Here the task was to find, among 8 crystals of space group C2, a crystal with a band gap of 3.656 eV (tolerance 0.200 eV). We worked through them one by one with r2SCAN calculations in the unnamed plane-wave code. All the crystal structures had been relaxed beforehand with LDA, and those were the structures the calculations used.

The mean atomic mass of every candidate was already known and was listed as follows.

```
candidate,mean atomic mass (u)
LaNb2AlO8,40.0
LaLuNb2O8,52.3
Cu2SeO,55.5
LaScNb2O8,41.5
Te2Se,111.4
Ba2SrCo3O6,52.9
LaYNb2O8,45.1
TeSe2,95.2
```

Among crystals of space group C2, earlier results showed a higher mean atomic mass mostly going with a smaller band gap, and that guided which candidate we picked.

First up was Te2Se. Its band gap was 0.216 eV.

That was too low, so the next crystal had a lower mean atomic mass. It was Cu2SeO, with 55.5 u, and it gave 0.000 eV.

Against the rule, Cu2SeO ended up further from the target, a reminder that mean atomic mass was not everything. We carried on. To bring the value up, the next pick had a lower mean atomic mass. It was LaScNb2O8, whose mean atomic mass was 41.5 u, and the result was 3.755 eV.

So this crystal was the one, and the search ended.